**Searching crystals that contain germanium for a target band gap**

In this example we search 16 crystals that contain germanium for a band gap of 2.57 eV, allowing 0.20 eV, and we calculate the band gap of one candidate at a time with rSCAN in VASP 6.6.1. The geometries entering these calculations come from a prior relaxation with PBEsol. To steer the search we use the mean atomic mass, which is already known for every candidate, as shown in the table below.

```
candidate           mean atomic mass (u)
ZrGeO4 (I4_1/a)                     38.0
Si3Ge3N8 (P-6)                      29.6
HfGe3O8 (P2/m)                      43.7
Ti4Si3Ge (P2/m)                     43.5
ZrGe3O8 (Pm)                        36.4
SiGeSn (P-3m1)                      73.1
YTiGe (P4/nmm)                      69.8
GeSn3C2 (P6_3mc)                    75.5
Ge4SnTe3Se2 (Cm)                    95.0
Sc2ZnAuGe2 (Pmm2)                   82.9
ZrTiGe2O6 (P4/mmm)                  38.0
SiGe (P-6m2)                        50.4
Ge3N4 (P6_3/m)                      39.1
Sc2AlAuGe2 (Pmm2)                   76.5
Co8Si7Ge (R3)                       46.3
GeSnCO (R3m)                        54.8
```

For crystals that contain germanium, earlier results suggest that the mean atomic mass and the band gap tend to move in opposite directions: a higher mean atomic mass mostly comes with a smaller band gap. This helps us choose among the candidates.

Our first choice is SiGeSn, for which we obtain 0.00 eV.

As the last result is too low, we pick Ge3N4, whose mean atomic mass of 39.1 u is lower, and find 2.69 eV.

For Ge3N4 we obtain 2.69 eV, which meets the target of 2.57 eV, and we stop after two runs.